This section searches 10 sheets that contain sulfur for one with an ionisation energy of 6.07 eV. A deviation of 0.05 eV is allowed. Each candidate is calculated separately with rSCAN in GPAW 26.7.0. The structures used here come from an earlier relaxation with PBE+D3(BJ).

We begin with known values. The following table gives the band gap of each candidate from earlier calculations.

| candidate | form | band gap (eV) |
|---|---|---|
| ZrSeS | 4 layers | 0.76 |
| PtS2 | 3 layers | 0.65 |
| MoS2 | single layer | 1.86 |
| ZrSnS4 | single layer | 0.59 |
| ZrHf3Se4S4 | single layer | 0.91 |
| HfSnS4 | 3 layers | 0.50 |
| VS2 | single layer | 0.46 |
| WS2 | single layer | 2.04 |
| MoSeS | 2 layers | 1.32 |
| Cu2WSe2S2 | 2 layers | 1.42 |

Earlier results for sheets that contain sulfur show a trend. Those with a larger band gap mostly have a lower ionisation energy. We use this to guide the choice.

First, HfSnS4 is calculated. The result is 6.88 eV. The value lies above the target. A crystal with a larger band gap is therefore next. This is Cu2WSe2S2, at 1.42 eV. The result is 5.68 eV. This is too low. The next choice is ZrHf3Se4S4, which has a smaller band gap of 0.91 eV. Its result is 6.13 eV. Since the value is too high, the search moves to a larger band gap. The next candidate is MoSeS, with 1.32 eV. It gives 6.06 eV. This crystal meets the target. No further candidates need to be checked.